# Screening of crystals that contain gallium by elastic constant C33

We search 11 crystals that contain gallium for an elastic constant C33 of 181.2 GPa, within 10.0 GPa, calculating one candidate at a time with PET-OMAD-S in UPET 0.3.1. Earlier calculations give the mean nearest-neighbour distance for every candidate, as shown in the following table.

```
candidate          mean nearest-neighbour distance (Å)
Zn4GaCdOs2 (R-3m)                                 2.61
GaBO3 (R-3c)                                      1.50
Ti2GaB (P6_3/mmc)                                 2.34
Ga3InB2N6 (P3m1)                                  1.78
Al3Ga2BN6 (P3m1)                                  1.82
VGaS2 (R-3m)                                      2.39
HfGaHg (P-6m2)                                    2.76
Ga3InN4 (I4/mmm)                                  2.11
AlGa3InN5 (R3m)                                   1.95
AlGa3P2N2 (P3m1)                                  2.05
GaBAs2 (P3m1)                                     2.20
```

Among crystals that contain gallium, a larger mean nearest-neighbour distance has mostly gone with a lower elastic constant C33 in earlier results, and the search uses this as a guide.

We start with GaBAs2, which gives 225.9 GPa.

This lies above the target. With its larger mean nearest-neighbour distance of 2.34 Å, Ti2GaB is calculated next and gives 183.8 GPa.

With a result inside the tolerance, this is the crystal sought, found after two runs.